Task: among 14 crystals that contain magnesium, find one with a band gap of 2.36 eV (tolerance 0.10 eV). Method: HSEsol, in VASP, one candidate per run. Structures: relaxed with PBEsol before these calculations.

Candidates and their known mean atomic mass:

```
candidate           mean atomic mass (u)
MgO (wurtzite)                        20
Mg2SiSe4 (spinel)                     56
MgZn6CdO8 (Cm)                        41
MgZn2S3 (R3m)                         42
MgHgTeSe (R3m)                       108
MgZn3Te4 (Cm)                         91
MgZn3Cd2O6 (P31m)                     45
Mg2HfTiO6 (P4/mmm)                    37
Mg4SiGeSn2N8 (P1)                     34
MgCd3SeS3 (R3m)                       67
MgZn5Se3S3 (Pm)                       57
Mg6Te5Se (Cm)                         72
MgZnSe2 (R-3m)                        62
Mg2SeS (P-4m2)                        40
```

In earlier results for crystals that contain magnesium, the band gap is mostly smaller where the mean atomic mass is higher. This is used to select among the candidates.

1. First candidate: Mg2HfTiO6, with a band gap of 2.48 eV.
2. Since the last result is too high, the next candidate has a higher mean atomic mass: Mg2SeS, at 40 u, giving 3.72 eV.
3. Against the rule of thumb, Mg2SeS moved the result away from the target. Mean atomic mass alone does not decide, and the search goes on. Since the last result is too high, the next candidate has a higher mean atomic mass: MgCd3SeS3, at 67 u, giving 2.37 eV.

This meets the target of 2.36 eV, so the search ends with this crystal.